Which of the crystals that contain scandium has the wanted band gap

Candidates: 11 crystals that contain scandium. Wanted: a band gap of 5.16 eV, tolerance 0.20 eV. The band gap is computed candidate by candidate with rSCAN in VASP 6.6.1. Known volumes per atom from earlier calculations, listed by candidate:

| candidate | structure | volume per atom (Å³) |
|---|---|---|
| Ba2ScCu3O7 | Pmmm | 12.728 |
| Sc3AlC | Pm-3m | 18.261 |
| ScGaIn2N4 | Pm | 14.204 |
| ScGa2InN4 | P2/m | 10.704 |
| Mg2ScSe3F | P-6m2 | 18.332 |
| ScAlInN3 | Imm2 | 10.823 |
| Ca2ScNbO6 | Pmm2 | 13.190 |
| La2ScAlO6 | R-3 | 12.019 |
| YSc2N3 | P-3m1 | 12.450 |
| Sc3PbB | Pm-3m | 20.463 |
| ScAlO3 | R3c | 9.706 |

Earlier results for crystals that contain scandium show a trend. Those with a larger volume per atom mostly have a smaller band gap. This guides the choice of the next candidate.

The first candidate is Sc3PbB. Its band gap comes out as 0.00 eV. Too low. So the next pick has a smaller volume per atom. ScGa2InN4, with 10.704 Å³, gives 1.29 eV. The value is too low, so the search moves to a smaller volume per atom. ScAlO3 has 9.706 Å³, and its result is 5.22 eV. This is the crystal that was looked for. The search ends here.